# A search among crystals that contain cobalt for a prescribed Sommerfeld coefficient

Using w2dynamics at the PBEsol+DMFT level, we calculate the Sommerfeld coefficient of 16 crystals that contain cobalt one at a time until a value of 13.7 mJ/(K²·mol of atoms), within 0.6 mJ/(K²·mol of atoms), is found. The crystal structures had previously been relaxed with PBEsol. The calculations assume a paramagnet at 600 K. Previously computed values of the quasiparticle mass enhancement are collected for all candidates in the following table.

```
candidate  structure  mass enhancement
CoPtMo2       I4/mmm               1.3
FeCo3Si2        C2/m               1.9
GaCoCuRu        P4mm               1.7
CoNi5           C2/m               2.5
Co2NiRh         Pmm2               2.2
Co2Si       P6_3/mmc               1.5
GaCo3Ge2      P6/mmm               1.5
CoPt2         I4/mmm               2.5
Nb3Co4Ag        R-3m               1.7
CoNi3Ag4         R3m               3.6
AlCoNiIr        Pmmm               1.8
CoPdPtRu        Pmmm               1.9
LaCo2Ge2      I4/mmm               1.4
Co2NiIr       P4/mmm               1.9
CoRh            Amm2               1.9
Fe3Co5        I4/mmm               2.7
```

Previous results for crystals that contain cobalt reveal a positive correlation: those with a larger quasiparticle mass enhancement mostly exhibit a larger Sommerfeld coefficient. This informs the order of evaluation.

We begin with CoNi3Ag4, for which the Sommerfeld coefficient is 17.5 mJ/(K²·mol of atoms). As this exceeds the target, a crystal with a smaller quasiparticle mass enhancement is chosen next: Fe3Co5, with 2.7, which gives 13.7 mJ/(K²·mol of atoms). Agreement with 13.7 mJ/(K²·mol of atoms) is achieved within the tolerance, identifying this crystal as the one sought.